For Co2Ir (P-3m1), the biaxial strain in the (0001) plane is varied until the density comes to 14.56 g/cm³ within 0.02 g/cm³, with each run calculated by PBEsol in VASP 6.6.1. At present, the calculations can be carried out at -0.8, 0, +0.8 and +1.6 % only.

A first run at 0 % comes out at 14.40 g/cm³.

Our value at this stage is too low, and stretching a crystal usually lowers its density. The next setting is therefore -0.8 %, with a result of 14.55 g/cm³. Here the result falls within the tolerance around the target 14.56 g/cm³, and the search ends.